### Setting the maximum zone-centre phonon frequency without LO shift of In2SbAs (P3m1) by pressure

Calculations with PBEsol in GPAW 26.7.0 were run to find the pressure that brings the maximum zone-centre phonon frequency without LO shift of In2SbAs (P3m1) to 223.44 cm⁻¹, within 1.00 cm⁻¹. Runs are restricted to 0, 1.5, 3 and 4.5 GPa, and no intermediate settings can be computed.

The search begins at 3 GPa, which gives 220.42 cm⁻¹. With the value below the target and only one run so far, a second run at 1.5 GPa is needed. It yields 213.04 cm⁻¹.

As the last step led away from the target, 4.5 GPa is tried next, giving 227.37 cm⁻¹. Here no available setting meets the tolerance. The target of 223.44 cm⁻¹ falls between the results for the adjacent settings 3 GPa and 4.5 GPa. The closest result is 220.42 cm⁻¹, from 3 GPa. On a straight line between the two, the target would lie at about 3.7 GPa.